The question addressed is which of 13 crystals that contain manganese has a density of 10.1 g/cm³, within 0.2 g/cm³. The density is calculated one candidate at a time with PET-OMat-S in UPET. The mean atomic mass of each candidate is already known and is listed below.

```
candidate	structure	mean atomic mass (u)
Mn6FePd	Pm-3	61.49
KMnSe2	R3m	62.99
MnPt3	Cu3Au type	160.04
Mn6FeNi7	P4/mmm	56.88
Ba3Nb2MnO9	P-3m1	53.12
MnNi2	I4/mmm	57.44
MgMn6Ga3As3	P-6m2	60.61
MnSe2	Pa-3	70.96
Mn6GaInC2	R-3m	53.82
Mn2In8CuAu	P422	107.41
MnCdTe2	P4/mmm	105.64
MnPb	P2_13	131.07
NaMnO2	P-1	27.48
```

In choosing candidates, use is made of earlier results for crystals that contain manganese, in which a higher density was mostly found where the mean atomic mass was higher. A first calculation was made for MnSe2, giving 7.2 g/cm³. To bring the result up, a candidate with a higher mean atomic mass is needed. The next calculation is for Mn2In8CuAu, with a mean atomic mass of 107.41 u, and gives 8.6 g/cm³. Drawing a straight line through the last two results gives a mean atomic mass of about 146.46 u for the target. Among those left, MnPt3 (160.04 u) is nearest, and it yielded 17.6 g/cm³. Since the result was too high, MnPb was chosen next for its lower mean atomic mass of 131.07 u. A value of 10.2 g/cm³ was obtained. The result matches the target, 10.1 g/cm³, and this crystal is accepted. The search is completed after four runs.